**A target Young's modulus among crystals of three elements**

Below, 12 crystals of three elements are examined one at a time until one has a Young's modulus within 10.00 GPa of 72.66 GPa. Each Young's modulus is calculated with PET-OMat-S in UPET.

Earlier calculations give the volume per atom for every candidate, as shown in the following table.

| candidate | volume per atom (Å³) |
|---|---|
| Ge2Pb3Se5 (R-3m) | 26.973 |
| Na3I2Br (P-6m2) | 32.709 |
| HfV3C4 (C2/m) | 9.905 |
| Fe2Co2Pd3 (I4mm) | 13.234 |
| SrZrN2 (R-3m) | 14.744 |
| YZrPt4 (F-43m) | 18.297 |
| In4AsP3 (P-43m) | 27.220 |
| KNiO2 (I-42d) | 15.300 |
| Fe2Pd3Pt3 (P-4m2) | 14.778 |
| Zr2Hf3N5 (R-3m) | 11.845 |
| Al3As2P (I-4m2) | 22.610 |
| Sc3InC (Pm-3m) | 18.918 |

For crystals of three elements, earlier results suggest that a larger volume per atom usually comes with a lower Young's modulus, and the search follows this.

We start with YZrPt4. Its Young's modulus is 142.16 GPa. The result lies above the target, so the search moves to a larger volume per atom. Al3As2P, at 22.610 Å³, gives 104.60 GPa. From a linear estimate based on the last two results, the target should lie at a volume per atom of roughly 26.278 Å³. We take Ge2Pb3Se5, whose volume per atom of 26.973 Å³ is nearest, and get 69.37 GPa. This crystal meets the target of 72.66 GPa, and the search stops after three runs.